Finding the pressure that sets the mean nearest-neighbour distance of GaP (zinc blende)

Target: a mean nearest-neighbour distance of 2.3231 Å ± 0.0030 Å for GaP (zinc blende). Setting varied: pressure. Method: PBE in CP2K 2026.2. Runs are available only at 0, 2, 4 and 8 GPa.

A first calculation at 2 GPa yields 2.3694 Å.

The result so far is too high. Since pressure usually brings the atoms closer together, the next run uses 4 GPa, which gives 2.3519 Å.

From the last two runs, a straight line places the target at roughly 7.3 GPa, so the nearest available setting, 8 GPa, is run next and gives 2.3217 Å.

The result matches the target of 2.3231 Å within the tolerance, so the search stops after three runs.